Picking a candidate from crystals of space group Pmm2 by density

Among 11 crystals of space group Pmm2, we want one whose density is 3.8 g/cm³, within 0.3 g/cm³. The density is calculated for each candidate in turn, with PBEsol in the unnamed plane-wave code. We already have the mean atomic mass for all candidates, as shown in the table.

\begin{tabular}{lr}
\hline
candidate & mean atomic mass (u) \\
\hline
CsRbPb2IBr2Cl3 & 102.6 \\
Ag3AuBi3Sb & 158.7 \\
MnCd3Te4 & 112.8 \\
Al2GaInP4 & 45.3 \\
LaNbPb2S2O4 & 77.4 \\
MnCoNiPt & 91.9 \\
Sr2NbInS6 & 57.5 \\
AlCu6Si & 54.5 \\
Ni3Cu3Sn2 & 75.5 \\
InBAsP & 57.9 \\
GaIn5AsP5 & 72.8 \\
\hline
\end{tabular}

Within crystals of space group Pmm2, the density is mostly higher when the mean atomic mass is higher, based on earlier results. We lean on that here.

For the first candidate, Ni3Cu3Sn2, the density is 9.6 g/cm³.

Since the value is too high, we try Al2GaInP4, which has a lower mean atomic mass of 45.3 u. Result: 3.5 g/cm³.

That matches the target of 3.8 g/cm³, and the search ends with this crystal.